## TaC (rock salt): setting the lattice parameter c by share of Ta replaced by Ti

For TaC (rock salt), the question is which share of Ta replaced by Ti gives a lattice parameter c of 4.37 Å, to within 0.01 Å. It is answered with MACE-MPA-0 calculations in MACE. Only the following settings can be calculated: 0, 33.3, 66.7 and 100 %.

The first run, at 0 %, gives 4.47 Å. An extreme setting was tried first and gave too high a value. The remaining options all lie on one side, so 66.7 % comes next: 4.37 Å. That meets the target of 4.37 Å within the tolerance, and the search stops after two runs.